The question addressed here is at which biaxial strain in the (0001) plane the volume per atom of Hf2Ti3N5 (R-3m) reaches 10.298 Å³, within 0.020 Å³, and it is answered by PET-MAD-S 1.6 calculations in UPET. Calculations are available only at -1, 0, +1 and +2 %, so the answer can be given only in terms of these settings.

Starting at +1 %, the first run returns 10.543 Å³. The value obtained so far is too high, and since stretching a crystal usually gives it more volume, the next run was placed at -1 %, which gave 10.294 Å³. Since this agrees with the target of 10.298 Å³ within the tolerance, no further runs are needed.